### Picking one of the crystals of four elements by its minimum direct gap

Which of 12 crystals of four elements has a minimum direct gap of 3.713 eV, within 0.100 eV? We calculate the minimum direct gap with MS2 in VASP, one candidate at a time. The structures used here come from an earlier relaxation with r2SCAN+rVV10. For each candidate we already know the mean atomic mass. The table lists it.

```
candidate   structure  mean atomic mass (u)
GeBiSbTe4         R3m                 130.5
Sr2GeSnF8        P4mm                  43.2
SiPbTeC           R3m                  93.7
Ca2GeSnF8        P4mm                  35.3
WMo3Te6S2        Imm2                 108.5
GeSnPb2F8        P4mm                  63.1
GeSnSeS        P2_1/m                  75.6
NbSn2BiO6          R3                  63.5
Pb4TeSe2S          Pm                 143.3
Sn4TeSe2S          Pm                  99.1
Ge4TeSe2S          Pm                  76.0
NbTl3P2Cl2       Fmm2                 104.9
```

We can lean on earlier results for crystals of four elements. In those, crystals with a higher mean atomic mass mostly had a smaller minimum direct gap. The choice follows this trend.

We begin with GeSnPb2F8 and get 3.514 eV.

Too low. The next candidate should have a lower mean atomic mass. We choose Sr2GeSnF8, whose mean atomic mass is 43.2 u, and get 3.771 eV.

The search is over after two runs: this crystal is the one we were looking for.